The task: find the pressure that gives Zr2Ni (I4/mcm) a volume per atom of 17.188 Å³, within 0.040 Å³. We use PBEsol in Quantum ESPRESSO. The available runs use 0, 2, 4 and 6 GPa, and nothing lies in between.

The search begins at 0 GPa, which gives 17.708 Å³. The current result is too high. Since pressure lowers the volume per atom, the next run moves to 4 GPa, which gives 17.194 Å³. The search ends here, since the result matches 17.188 Å³ within the tolerance.